### Setting strain along [001] under uniaxial stress to reach a chosen volume per atom in B4SbAsP2 (Pmm2)

The volume per atom of B4SbAsP2 (Pmm2) is to be brought to 13.291 Å³, within 0.010 Å³, by adjusting the strain along [001] under uniaxial stress. All runs use GFN1-xTB in tblite. Calculations are available only at the following settings: -1, 0, +1 and +2 %.

The first run, at +1 %, gives 13.361 Å³.

At this stage the result is too high. It is known that stretching a crystal usually gives it more volume. The search therefore moves to -1 %, where the value is 13.224 Å³.

A linear estimate from the last two results places the target near 0.0 %. At 0 %, the closest setting available, the value is 13.292 Å³.

The value is sufficiently close to the target of 13.291 Å³, and the search is complete after three runs.